Our goal is a crystal with a mean nearest-neighbour distance of 2.815 Å, allowing 0.040 Å either way. There are 11 crystals of four elements to choose from, and each calculation, done with PET-OMat-S+D3(BJ) in UPET 0.3.1, covers one of them.

Each candidate's mean atomic mass is known in advance and listed here.

| candidate | mean atomic mass (u) |
|---|---|
| Sb2TeSeS (Pm) | 96.43 |
| AlInTeSe (Pm) | 87.09 |
| LaFe2BiO6 (R3) | 55.56 |
| Al3Ga2InAs6 (P1) | 65.40 |
| BiSbTe2Se (Pm) | 132.98 |
| ScSn2BiO6 (Imm2) | 58.73 |
| MgZn3Cd2O6 (Cm) | 45.10 |
| In4SbAs2P (P-42m) | 95.23 |
| BiSb3Te4Se2 (Cm) | 124.26 |
| Ga5InSe4S2 (Cm) | 70.29 |
| CaMgAsI (Pmm2) | 66.55 |

For crystals of four elements, earlier results show the mean atomic mass and the mean nearest-neighbour distance mostly rising together, so a higher mean atomic mass suggests a larger mean nearest-neighbour distance. That guides our choice.

1. We start with In4SbAs2P, which gives 2.634 Å.
2. Being below the target, the result points to a higher mean atomic mass. For BiSb3Te4Se2 (mean atomic mass 124.26 u), the calculation gave 2.981 Å.
3. Too high a result points to a lower mean atomic mass, and Sb2TeSeS, at 96.43 u, is calculated next, yielding 2.843 Å.

This crystal fits the target, and the search is done.